The search is for a crystal among 9 crystals that contain selenium whose minimum direct gap is 1.216 eV, within 0.090 eV. Candidates are calculated one at a time with r2SCAN in GPAW. The geometries come from an earlier relaxation with PBEsol.

The search can draw on the mean atomic mass of each candidate, already known and given in the table below.

\begin{tabular}{lr}
\hline
candidate & mean atomic mass (u) \\
\hline
Cd5HgTe3Se3 (Cm) & 115.20 \\
Cd8Te3Se5 (P3m1) & 104.81 \\
Mg3TeSeS (Imm2) & 51.92 \\
Cd2SeS (P-4m2) & 83.96 \\
Mg2SeS (R-3m) & 39.91 \\
Y3CuTeSeS3 (P-6) & 70.33 \\
GeSn2Te2Se (P3m1) & 107.37 \\
Al2Se3 (Cc) & 58.18 \\
Rb2GaInSe4 (I-42m) & 83.92 \\
\hline
\end{tabular}

Earlier results for crystals that contain selenium show that those with a higher mean atomic mass mostly have a smaller minimum direct gap. This relation guides the choice among the candidates.

The first candidate is Cd5HgTe3Se3, whose minimum direct gap comes out as 0.390 eV. The result is too low. The next candidate therefore has a lower mean atomic mass: Cd8Te3Se5, at 104.81 u, which gives 0.589 eV. The last two results, joined by a straight line, point to a mean atomic mass of about 72.07 u. The next candidate is Y3CuTeSeS3, whose mean atomic mass of 70.33 u comes closest, and it gives 1.875 eV. A linear estimate from the last two results places the target near a mean atomic mass of 88.00 u. The closest remaining candidate is Cd2SeS, at 83.96 u, which yields 1.249 eV. This meets the target: Cd2SeS gives 1.249 eV, close enough to 1.216 eV.